The task for ReMo3S8 (P-6m2) is to find the biaxial strain in the (0001) plane that brings its density to 5.609 g/cm³, within 0.030 g/cm³, using PBE+D3(BJ) calculations in the unnamed plane-wave code. We can run at -3, -1.5, 0, +1.5 and +3 %, with nothing in between.

At +1.5 %, the first calculation returns 5.748 g/cm³. Result too high at this point. It is known that stretching a crystal usually lowers its density. Following that, +3 % was tried and gave 5.611 g/cm³. That is within tolerance, so the search stops here.